Adjusting the strain along [010] under uniaxial stress to set the minimum direct gap of Mg2Zn3CdO6 (Cm)

The search concerned Mg2Zn3CdO6 (Cm): at which strain along [010] under uniaxial stress would its minimum direct gap be 1.108 eV, within 0.006 eV? It was carried out with PBEsol in VASP 6.6.1. Only the settings -3, -1.5, 0, +1.5 and +3 % were open to calculation.

The value obtained in the first run, at 0 %, was 1.136 eV. The value was too high. Since one run alone did not indicate the direction, a second one followed at +3 %, giving 1.194 eV. The last two runs, joined by a straight line, pointed to about −1.4 %. The next run was therefore made at −1.5 %, the nearest setting available, and gave 1.104 eV. This lay within the tolerance of the target, and the search ended there after three runs.

The runs described above are listed in the table below in the order in which they were carried out.

\begin{tabular}{lr}
\hline
strain (\%) & minimum direct gap (eV) \\
\hline
0 & 1.136 \\
3 & 1.194 \\
-1.5 & 1.104 \\
\hline
\end{tabular}